Which of 13 crystals that contain nitrogen has a band gap of 3.257 eV, within 0.100 eV? To answer this, we calculate the band gap of one candidate after another with LAK in VASP 6.6.1. The structures on which these results rest had been relaxed with rev-vdW-DF2 beforehand. The table below gives the mean atomic mass of every candidate, which is known beforehand.

| candidate | structure | mean atomic mass (u) |
|---|---|---|
| CdSiNCl | P3m1 | 47.49 |
| AlB5N6 | Cm | 13.76 |
| ScBN2 | Pmm2 | 20.95 |
| CuBiNF | R3m | 76.38 |
| AlB2N3 | C2/m | 15.10 |
| BSbN2 | Pmmn | 40.15 |
| Al3B5N8 | C2 | 15.44 |
| AlBN2 | R32 | 16.45 |
| B2PN | P-3m1 | 16.65 |
| InBN2 | Pmm2 | 38.41 |
| ScBN2 | P3m1 | 20.95 |
| ScB5N6 | Cm | 15.25 |
| InBAsN | P3m1 | 53.64 |

The choice is guided by a tendency seen in earlier results for crystals that contain nitrogen: a higher mean atomic mass mostly goes with a smaller band gap.

The first candidate is ScBN2 (Pmm2). Its band gap comes out as 0.592 eV.

The result falls short of the target. We therefore turn to AlB5N6, whose mean atomic mass is lower at 13.76 u, and obtain 3.296 eV.

The value is within the tolerance of the target, and this crystal is the one sought.